On the choice of biaxial strain in the (110) plane for a specified mean nearest-neighbour distance in NaCuSe (P4/nmm)

This section determines, by calculation with PBE in GPAW 26.7.0, the biaxial strain in the (110) plane that gives NaCuSe (P4/nmm) a mean nearest-neighbour distance of 2.7120 Å to within 0.0006 Å. At settings other than 0, +0.8, +1.6 and +2.4 %, no runs could be done.

The first run, at +2.4 %, gives 2.7005 Å. The value from the first run is too low, and that run used the extreme setting. Accordingly, the search continues on the one remaining side with +0.8 %, which gives 2.7076 Å. A linear estimate from the last two results places the target near -0.19 %. The run is made at 0 %, the closest available setting, and yields 2.7119 Å. This lies within the tolerance, and the search ends after three runs.

The following table records each run in the sequence in which it was made.

```
strain (%)  mean nearest-neighbour distance (Å)
2.4                                      2.7005
0.8                                      2.7076
0                                        2.7119
```